The task is to find the biaxial strain in the (001) plane that brings the density of HfTi8 (Amm2) to 5.99 g/cm³, within 0.02 g/cm³. Each run is a PBEsol calculation in VASP. Only the settings -1, 0, +1 and +2 % are open to us.

The search starts at 0 %, which gives 6.12 g/cm³. So far the value is too high. We know that stretching a crystal usually lowers its density. The search therefore moves to +2 %. The result is 5.96 g/cm³. Between 0 % and +2 % the value crosses the target. So we choose +1 % next, which gives 6.04 g/cm³. The target, 5.99 g/cm³, falls between the results for +1 % and +2 %. These two settings are neighbours. Neither run comes within the tolerance. +2 % is closest, with 5.96 g/cm³. Linear interpolation puts the target at about +1.6 %.